## Protocol: the strain along [0001] under uniaxial stress needed for a target density of Sr3ZrTi2O9 (P-3m1)

Using LAMMPS with rigid-ion Morse, I determine at which strain along [0001] under uniaxial stress the density of Sr3ZrTi2O9 (P-3m1) is 5.18 g/cm³, to within 0.01 g/cm³. My calculations are restricted to the settings -3, -1.5, 0, +1.5 and +3 %, so I cannot evaluate any value in between.

I start at 0 %. The result is 5.14 g/cm³.

So far the value is too low. It is known that stretching a crystal usually lowers its density. I therefore choose -1.5 % as the next setting and obtain 5.18 g/cm³.

The result lies within the tolerance. I end the search after two runs.